The aim is to identify the biaxial strain in the (0001) plane for which the in-plane stress of K4HgCS (R3m) equals 0.9 GPa to within 0.1 GPa. This is addressed by calculations with SIESTA at the PBE level. Runs can be carried out at -2, -1, +1 and +2 % and at no other settings.

Starting at -1 %, the calculation yields -0.5 GPa. The last value was found to be too low. This points to the side of +1 %, because more stretching needs more tensile stress, and a value of 0.5 GPa was obtained with that setting. Assuming a linear dependence between the last two points, the target would be reached at about +1.8 %. At +2 %, the nearest setting available, 0.9 GPa is obtained. The target value, 0.9 GPa, is thus reached within the tolerance, and the search was stopped.

For reference, the full sequence of runs is provided in the table that follows.

```
strain (%)	in-plane stress (GPa)
-1	-0.5
1	0.5
2	0.9
```